Our question concerns AlN (wurtzite): which share of Al replaced by B yields a mean nearest-neighbour distance of 1.72 Å within 0.02 Å? We proceed by running LDA calculations in SIESTA. Calculations are available only at 0, 25, 50, 75 and 100 %, so the answer has to be one of these settings.

The search opens with a run at 100 %, which gives 1.55 Å. Too low at the outermost setting: the remaining candidates all lie on one side. Moving to 50 %, we obtain 1.65 Å.

From a straight line through the two latest points, the target should lie at roughly 15 %. A run at 25 %, the nearest setting to this, yields 1.72 Å. This is within the tolerance, so the search ends here.